GaBP2 (R3m): vary biaxial strain in the (0001) plane until the mean nearest-neighbour distance is 2.0818 Å (tolerance 0.0010 Å). Calculated with PBE+D3(BJ) using Quantum ESPRESSO. Runs are available only at 0, +1, +2 and +3 %.

Run 1, at +1 %: 2.0739 Å.

+2 % was chosen next because stretching a crystal usually moves its atoms apart and the value so far is too low. It gives 2.0812 Å. This is within the tolerance around the target of 2.0818 Å, so the search ends here after two runs.